Going through crystals of space group P3m1 to match a band gap

The goal is to find, among 9 crystals of space group P3m1, one with a band gap of 1.4 eV to within 0.1 eV. We compute the band gap candidate by candidate, using HSE06 in the unnamed plane-wave code. These calculations start from structures relaxed earlier with another method, namely PBEsol. For every candidate, we already know the mean atomic mass, listed here:

```
candidate     mean atomic mass (u)
LaY3O6                       50.16
B3Sb2P                       51.15
GaAlSb2                      85.06
GaIn2P3                      65.38
MgZnCdO3                     41.68
GaAlAs2                      61.64
Y3ScIn4B4N12                 40.93
GaAlP2                       39.66
AlGa5Sb6                     92.18
```

We can lean on earlier results here. For crystals of space group P3m1, a higher mean atomic mass mostly comes with a smaller band gap.

First up is GaAlSb2, at 0.9 eV. Below the target. Next is GaIn2P3, whose mean atomic mass is lower at 65.38 u, giving 1.4 eV. That matches 1.4 eV, so the search ends here after two runs.